Biaxial strain in the (010) plane required for a target mean nearest-neighbour distance in HfTi2N3 (C2/m)

Target: a mean nearest-neighbour distance of 2.1031 Å for HfTi2N3 (C2/m), within 0.0010 Å. Variable: biaxial strain in the (010) plane. Method: LDA in SIESTA 5.4.2. Runs are available only at -1, -0.5, 0, +0.5 and +1 %.

Run 1 at 0 % yields 2.0926 Å. Stretching a crystal usually moves its atoms apart. With the value too low, the next run uses +0.5 % and gives 2.1001 Å. The value moved toward the target without reaching it, so the next run goes further, to +1 %. It gives 2.1037 Å. The target is 2.1031 Å, and this result is within tolerance. The search ends after three runs. Interpolating between the runs gives about +0.917 % for exactly 2.1031 Å.